For CdZnS2 (P3m1), the biaxial strain in the (0001) plane is sought at which the volume per atom comes to 20.9 Å³, with a tolerance of 0.1 Å³. Each run is a Stillinger-Weber calculation in LAMMPS. Calculations are available only at -4.5, -3, -1.5 and 0 %.

Beginning at −1.5 %, the calculation returns 21.7 Å³.
It is known that stretching a crystal usually gives it more volume. Given a result that is too high, the search continued with −4.5 %, which gave 20.9 Å³.
This satisfies the tolerance around the target 20.9 Å³, and the search concludes after two runs.